Among 14 films that contain zinc, one with an electron affinity of 4.041 eV, within 0.070 eV, was sought. Each candidate was calculated in turn with PBEsol in SIESTA 5.4.2. The crystal structures had been relaxed with r2SCAN beforehand. Earlier calculations had already given the band gap of every candidate. These values are listed below.

```
candidate,crystal structure,film,band gap (eV)
Na2HfZnO4(010),C2/m,7.8 Å,1.720
MgZn4SeS4(11-20),R3m,7.7 Å,2.735
Zn2CdHg2Te5(010),Imm2,4.5 Å,1.908
LuZnCuAs2(11-20),P3m1,8.1 Å,0.618
ZnS(11-20),wurtzite,7.7 Å,3.059
Mg4ZnO5(100),C2/m,17.2 Å,0.276
Zn4HgTe5(11-20),R3m,6.5 Å,1.725
ZnHg2Te3(010),Imm2,13.3 Å,0.882
BaZnF4(010),Cmc2_1,7.3 Å,4.900
Mg5ZnO6(100),C2/m,19.0 Å,3.462
Zn5TeSeS3(010),Imm2,5.9 Å,1.618
MgZn4O5(110),I4/mmm,4.3 Å,1.353
ZnSb(001),Pbca,8.1 Å,0.652
ZnSe(11-20),wurtzite,8.1 Å,2.421
```

For films that contain zinc, a larger band gap had mostly gone with a smaller electron affinity in earlier results, and this was used to decide which candidate to try.

The calculation for Zn5TeSeS3(010), taken first, gave 3.570 eV.

Since the value fell short of the target, ZnHg2Te3(010), with its smaller band gap of 0.882 eV, was taken next, giving 4.088 eV.

This one fell within the tolerance and was taken as the result of the search for 4.041 eV.